A band gap of 1.348 eV, within 0.090 eV, is to be found among 9 crystals of space group Pmn2_1 that contain sulfur. Calculations with PBEsol in VASP are carried out for one candidate at a time. Earlier calculations provide the formation energy for every candidate. These values are collected in the following table.

<table>
<tr><th>candidate</th><th>formation energy (eV/atom)</th></tr>
<tr><td>ZnAu2SiS4</td><td>-0.36</td></tr>
<tr><td>MgHg2S3</td><td>-0.58</td></tr>
<tr><td>RuSO</td><td>-0.81</td></tr>
<tr><td>MgPb2S3</td><td>-0.80</td></tr>
<tr><td>PbSO4</td><td>-1.54</td></tr>
<tr><td>MoSnS5</td><td>-0.15</td></tr>
<tr><td>MgCd2S3</td><td>-0.88</td></tr>
<tr><td>MgZn2S3</td><td>-1.00</td></tr>
<tr><td>CdAg2SnS4</td><td>-0.35</td></tr>
</table>

Earlier results for crystals of space group Pmn2_1 that contain sulfur show that those with a higher formation energy mostly have a smaller band gap. This is used to guide the choice of candidates. The calculation is first performed for MgPb2S3, yielding a band gap of 0.854 eV. The value is too low. The next candidate is therefore MgZn2S3, whose formation energy is lower, at -1.00 eV/atom, and for which 2.345 eV is obtained. From a straight line through the two most recent results, a formation energy of about -0.87 eV/atom is expected to meet the target. The next candidate is MgCd2S3, whose formation energy of -0.88 eV/atom comes closest, and the result is 1.474 eV. If the last two results are joined by a straight line, the target corresponds to a formation energy of about -0.86 eV/atom. Among the remaining crystals, RuSO, at -0.81 eV/atom, lies nearest. It yields 1.261 eV. With this, the crystal that was sought has been found.